**Biaxial strain in the (0001) plane and the minimum direct gap of ZrCdAu6Se6 (R3): locating a target value**

Exercise: at which biaxial strain in the (0001) plane does the minimum direct gap of ZrCdAu6Se6 (R3) reach 1.32 eV, within 0.01 eV? We answer this with calculations using GLLB-SC in GPAW 26.7.0. The structures used here come from an earlier relaxation with PBEsol. Only the following settings can be computed: -0.75, 0, +0.75 and +1.5 %.

At 0 %, the first calculation gives 1.38 eV. Too high. With one point we cannot tell which way to move. So we try -0.75 %. The result is 1.32 eV. This is within the tolerance, so the search ends.